Finding the biaxial strain in the (001) plane that gives TiCoAuMo (P4mm) the wanted volume per atom

To find out at which biaxial strain in the (001) plane the volume per atom of TiCoAuMo (P4mm) equals 14.87 Å³ within 0.02 Å³, a series of PBE runs was made in CP2K 2026.2. We only have calculations at -1.6, 0, +0.8 and +1.6 %, so those are the settings to choose from.

We start at 0 %, which gives 15.04 Å³. The value so far is too high. Since stretching a crystal usually gives it more volume, the next setting to try is -1.6 %, which gives 14.87 Å³. That is within the tolerance, so the search stops here.